### Finding a crystal with a set density among crystals that contain copper

Which of 13 crystals that contain copper has a density of 5.046 g/cm³, within 0.200 g/cm³? Candidates are calculated one at a time, using PET-OMat-S in UPET.

For every candidate, the mean atomic mass is already known:

```
candidate             mean atomic mass (u)
MnGaCu2Se4 (I-4)                        71
CrCuAsI (R3m)                           79
MgMn3Cu2O8 (R-3m)                       32
Al5Cu4Au (C2/m)                         59
Al5NiCuRu3 (Pm)                         56
Al6CuPt (P-6m2)                         53
Co3NiCu3Ag (P-6m2)                      67
Cu6Au (R-3m)                            83
AlCu5AgSn (R3m)                         71
AlInCu2Pt2 (P-6m2)                     110
Mn2FeCo2Ni2Cu (P4mm)                    58
NiCuRu2 (Cm)                            81
In6NiCu2Ag3Au3 (R3)                    119
```

Earlier results cover crystals that contain copper. In these, the density is mostly higher where the mean atomic mass is higher. The search uses this as a guide.

1. Mn2FeCo2Ni2Cu is calculated first. It gives 8.252 g/cm³.
2. The result exceeds the target. So the search moves to a lower mean atomic mass, picking MgMn3Cu2O8 (32 u). The result is 4.932 g/cm³.

This is the crystal sought. The search ends.